Question: at which pressure does the lattice parameter c of MoSi2 (I4/mmm) reach 7.7519 Å, within 0.0060 Å? Calculations with PET-OMat-S in UPET 0.3.1 are used to find out. Calculations are limited to 0, 3, 6 and 12 GPa.

Run 1, at 0 GPa, yields 7.8688 Å. So far the value is too high. Known from physics: pressure usually shortens the lattice parameters. Next run uses 6 GPa and gives 7.8062 Å. A straight line through the last two runs reaches the target at about 11.2 GPa. The nearest available setting is 12 GPa, which gives 7.7508 Å. Target reached, and the search ends after three runs.